Among 16 films with (100) faces, one with an ionisation energy of 4.967 eV, within 0.100 eV, is sought. Calculations use r2SCAN in VASP, one candidate per run. Candidate band gaps from earlier calculations are tabulated below.

\begin{tabular}{lrrr}
\hline
candidate & crystal structure & film & band gap (eV) \\
\hline
SnPbTeSe(100) & P4/nmm & 6.6 Å & 0.41 \\
Pb7SeS6(100) & C2/m & 8.6 Å & 0.96 \\
PbSe2(100) & I4/mcm & 12.8 Å & 0.28 \\
AlGa4Sb5(100) & Imm2 & 4.4 Å & 1.28 \\
LaClO(100) & P4/nmm & 12.4 Å & 4.60 \\
BaSrF4(100) & P4/nmm & 6.3 Å & 6.02 \\
MgTaNbO6(100) & P-42\_1m & 7.1 Å & 3.19 \\
SiGe2(100) & C2/m & 11.9 Å, H-capped & 1.22 \\
Si3Sn(100) & Pmn2\_1 & 8.1 Å, H-capped & 1.36 \\
Al2PN(100) & P-4m2 & 16.0 Å & 1.02 \\
CsCSN(100) & Pnma & 4.1 Å & 4.95 \\
In3As2P(100) & I-4m2 & 8.5 Å & 1.26 \\
SrHBr(100) & P4/nmm & 6.3 Å & 4.26 \\
InHO2(100) & Pmn2\_1 & 8.3 Å & 2.01 \\
SiGe5(100) & I-4m2 & 6.0 Å, H-capped & 1.70 \\
SiO2(100) & rutile & 10.5 Å & 5.57 \\
\hline
\end{tabular}

The choice of candidate follows a trend seen in earlier results for films with (100) faces. There, a larger band gap mostly comes with a higher ionisation energy.

Starting with LaClO(100), the calculated ionisation energy is 5.880 eV. To bring the value down, a crystal with a smaller band gap is taken: MgTaNbO6(100), at 3.19 eV. Its result is 8.238 eV. The result for MgTaNbO6(100) moved away from the target, contrary to the rule of thumb. The band gap is therefore not the only factor. The search continues. Since the value exceeds the target, PbSe2(100) is chosen next for its smaller band gap of 0.28 eV. Result: 4.927 eV. This is the crystal sought, and the search ends.